For OsO2 (rutile), the pressure is varied until the lattice parameter a comes to 4.4680 Å, within 0.0020 Å. The calculations use PBE in GPAW. Runs are possible at 0, 2.5, 5 and 7.5 GPa only.

The search begins at 0 GPa, which gives 4.5008 Å. Pressure usually shortens the lattice parameters. With the value too high, 5 GPa is the next setting, and it yields 4.4677 Å. At 5 GPa, the result is 4.4677 Å, which meets the target of 4.4680 Å. This took two runs. For exactly 4.4680 Å, interpolation between the runs gives about 4.95 GPa.